Finding a target electron affinity among films with (11-20) faces that contain phosphorus

The aim was to find, among 10 films with (11-20) faces that contain phosphorus, one whose electron affinity is 4.2 eV to within 0.1 eV. I used LDA in SIESTA 5.4.2 and calculated one candidate at a time. I had relaxed the crystal structures with PBE before these calculations.

I start from the band gaps obtained in earlier calculations, which the table below gives for each candidate.

| candidate | crystal structure | film | band gap (eV) |
|---|---|---|---|
| In5AsP4(11-20) | R3m | 4.2 Å | 1.789 |
| AlGaSbP(11-20) | R3m | 8.3 Å | 0.938 |
| Al2GaAsP2(11-20) | P3m1 | 3.9 Å | 2.019 |
| AlIn2AsP2(11-20) | P3m1 | 8.3 Å | 1.342 |
| CaHfPN(11-20) | R3m | 3.5 Å | 1.845 |
| Ga5SbAs2P2(11-20) | R3m | 6.1 Å | 0.339 |
| Ga2In3AsP4(11-20) | R3m | 8.2 Å | 1.288 |
| Ga3SbAsP(11-20) | P3m1 | 8.2 Å | 0.940 |
| AlGaInP3(11-20) | P3m1 | 4.0 Å | 1.984 |
| AlP(11-20) | wurtzite | 3.9 Å | 2.135 |

For films with (11-20) faces that contain phosphorus, earlier results indicate that a larger band gap mostly goes with a smaller value of electron affinity, and I chose the candidates with this in mind.

1. For the first candidate, In5AsP4(11-20), the electron affinity is 3.7 eV.
2. That is too low, so I turned next to a crystal with a smaller band gap: Ga2In3AsP4(11-20), whose band gap is 1.288 eV. It gives 4.0 eV.
3. A straight line through the last two results puts the target at a band gap of about 0.954 eV. Of the remaining candidates, Ga3SbAsP(11-20) comes nearest, at 0.940 eV. It gives 4.0 eV.
4. Since the result is too low, the next candidate has a smaller band gap. I chose AlGaSbP(11-20) (0.938 eV), which gives 4.1 eV.

So this is the crystal that the search was meant to find, reached after four runs.